Finding the pressure that gives ZrHfO4 (R-3m) a chosen minimum optical phonon frequency

The question is at which pressure the minimum optical phonon frequency of ZrHfO4 (R-3m) reaches 109.24 cm⁻¹, within 0.40 cm⁻¹. Calculations with r2SCAN in VASP are used to answer it. Runs can be carried out at 0, 1.5, 3, 4.5 and 6 GPa, and at no other setting.

A first run at 0 GPa gives 106.93 cm⁻¹. The opening run, at an outermost setting, returned a value below the target. All remaining candidates lie on one side of it. The search continues with 1.5 GPa, which gives 109.24 cm⁻¹. This meets the target of 109.24 cm⁻¹ within the tolerance. Two runs were needed in total.